The aim is to find the biaxial strain in the (001) plane at which the density of WMoSi3Ge (P4mm) comes to 8.284 g/cm³, within 0.030 g/cm³, using PET-MAD-S 1.6 calculations in UPET. Calculations can be carried out only at the following settings: 0, +1.2, +2.4 and +3.6 %.

At 0 %, the first run gives 8.800 g/cm³. At this stage the value is too high. Given that stretching a crystal usually lowers its density, +1.2 % is the setting to try next, and it gives 8.625 g/cm³. The last two runs, joined by a straight line, put the target near +3.5 %. +3.6 % is the closest available setting and gives 8.278 g/cm³. The target of 8.284 g/cm³ is met at +3.6 %, with 8.278 g/cm³, after three runs.

For reference, the complete set of runs is collected here in the order they were made.

```
strain (%)  density (g/cm³)
0                     8.800
1.2                   8.625
3.6                   8.278
```